**Selection of a crystal with a target band gap from crystals of space group Pm-3m that contain oxygen**

Calculations with HSE06 in VASP are used to identify which of 10 crystals of space group Pm-3m that contain oxygen has a band gap of 2.69 eV, within 0.20 eV. The candidates are treated one at a time. The calculations were performed on structures relaxed beforehand with PBE. For all candidates, the mean atomic mass is available beforehand. The values are as follows.

| candidate | mean atomic mass (u) |
|---|---|
| Sr3SnO | 79.5 |
| CaMg3O4 | 22.1 |
| Ca3MgO4 | 26.1 |
| SiPb3O | 133.1 |
| Yb4SO3 | 96.5 |
| Sr3PbO | 97.2 |
| Ba3PbO | 127.0 |
| Mg3ZnO4 | 25.3 |
| Ba3SiO | 91.2 |
| Yb4S3O | 100.5 |

For crystals of space group Pm-3m that contain oxygen, earlier results indicate that the band gap is mostly smaller where the mean atomic mass is higher. The choice of the next candidate follows this. Starting with Yb4SO3, the calculation gives a band gap of 3.95 eV. The result lies above the target. Moving to a higher mean atomic mass, the next candidate is Ba3PbO, at 127.0 u, and it gives 0.00 eV. A straight line through the last two results puts the target at a mean atomic mass of about 106.2 u. Of the remaining candidates, Yb4S3O comes nearest (100.5 u), and it gives 3.13 eV. After three runs, no crystal satisfying the criterion has been found. The results obtained and the rule that directed the search indicate a mean atomic mass in the range from 100.5 u to 127.0 u for the wanted crystal. No candidate that has not yet been tried lies in this range. The nearest value recorded is 3.13 eV, for Yb4S3O.